# Finding a crystal with a specified formation energy among crystals of four elements

We screen 9 crystals of four elements for a formation energy of -1.8617 eV/atom, with a tolerance of 0.1000 eV/atom. Each calculation uses PBEsol in VASP and treats a single candidate.

The table gives the volume per atom of the candidates, taken from earlier calculations.

```
candidate     structure  volume per atom (Å³)
LaAl2InO6           R32                10.447
AlGa2As2P          P3m1                21.889
SrHf2PbO6          Pmm2                13.898
MnFeCo3Pd3         Amm2                12.542
TaVMoP3             P-6                14.190
Zn3Si2GeP6         P31m                19.207
Mg3Zn4CdO8           Pm                12.365
Mg3Zn4Cd2Se9         Cm                24.819
RbLiBi2O6            R3                14.174
```

In earlier results for crystals of four elements, a larger volume per atom usually accompanies a higher formation energy. Candidates are chosen with this in mind.

We compute Mg3Zn4Cd2Se9 first and obtain -0.8150 eV/atom. Since the value is above the target, we try Zn3Si2GeP6, with a smaller volume per atom of 19.207 Å³. This gives -0.1574 eV/atom. Zn3Si2GeP6 departs from the expected trend. Its result lies further from the target. Other factors besides the volume per atom must matter. Since the value is above the target, we try Mg3Zn4CdO8, with a smaller volume per atom of 12.365 Å³. This gives -1.8594 eV/atom. This lies within the tolerance, so this crystal is the one looked for.